I am looking for a crystal among 13 crystals with the half-Heusler structure whose maximum zone-centre phonon frequency without LO shift is 527.7 cm⁻¹, within 10.0 cm⁻¹. Each candidate is calculated in turn with PBEsol in VASP. Earlier calculations already give the volume per atom for every candidate. These values are collected in the following table.

\begin{tabular}{lr}
\hline
candidate & volume per atom (Å³) \\
\hline
VFeBi & 16.75 \\
HfRhSb & 20.07 \\
MgHgBi & 27.78 \\
MgCuSb & 19.54 \\
MgNiP & 14.23 \\
GdPtSb & 23.62 \\
TiNF & 9.65 \\
TaRuBi & 20.19 \\
LiAgSe & 19.34 \\
KAlSi & 24.66 \\
NaZnP & 18.49 \\
LiCuS & 13.74 \\
ZrIrSb & 20.76 \\
\hline
\end{tabular}

The choice is guided by earlier results for crystals with the half-Heusler structure. In these, crystals with a larger volume per atom mostly have a lower maximum zone-centre phonon frequency without LO shift.

1. The first candidate is KAlSi, and its maximum zone-centre phonon frequency without LO shift comes out as 303.4 cm⁻¹.
2. That is too low, so the next candidate should have a smaller volume per atom: LiCuS, with 13.74 Å³. It gives 389.9 cm⁻¹.
3. The result is below the target. I turn to a crystal with a smaller volume per atom, TiNF (9.65 Å³), which gives 529.4 cm⁻¹.

The search is complete after three runs, since this crystal is the one that was looked for.